## Screening crystals with the Heusler structure that contain iron for a wanted shear modulus

The aim is to find which of 10 crystals with the Heusler structure that contain iron has a shear modulus of 162 GPa, within 2 GPa. The shear modulus is calculated for one candidate at a time with r2SCAN in VASP. Earlier calculations provide the formation energy of each candidate, as listed below.

| candidate | formation energy (eV/atom) |
|---|---|
| V2FeMo | -0.0414 |
| FeCo2Ge | -0.2302 |
| NbAlFe2 | -0.2135 |
| VAlFe2 | -0.2833 |
| TaAlFe2 | -0.3012 |
| FeRu2Sn | -0.0997 |
| V2FeW | 0.0293 |
| ZrFe2Sn | -0.0418 |
| GaFeCo2 | -0.2786 |
| FeCo2Pb | 0.2648 |

Earlier results for crystals with the Heusler structure that contain iron show that those with a higher formation energy mostly have a lower shear modulus. This was used to guide the choice of the next candidate.

The first calculation, for GaFeCo2, gives 104 GPa. The result is below the target, so we choose a crystal with a lower formation energy, namely TaAlFe2 (-0.3012 eV/atom). It gives 161 GPa. The result matches the target of 162 GPa within the tolerance, so this crystal is the one sought.